# Which share of In replaced by Ga gives the wanted band gap for AlIn5N6 (P31m)

Target: a band gap of 0.829 eV for AlIn5N6 (P31m), within 0.080 eV. I vary the share of In replaced by Ga and calculate with PBE, using CP2K. I can only run the calculation at 0, 40, 60, 80 and 100 %.

At 60 % the result is 0.986 eV. The result is too high. With only one point I do not know which way to move, so I run 40 %: 0.780 eV. That meets the target of 0.829 eV, and I end the search.